To find out which strain along [001] under uniaxial stress brought the volume per atom of InSb (zinc blende) to 36.75 Å³ (within 0.01 Å³), I did a series of calculations in CP2K with PBE. I was limited to runs at -0.5, 0, +0.5 and +1 %, so no intermediate settings were tried.

Starting at 0 %, I got 36.80 Å³. The result so far was too high, and stretching a crystal usually gives it more volume. That pointed to -0.5 % as the next setting, which gave 36.75 Å³. With that run inside the tolerance, the search was complete after two runs.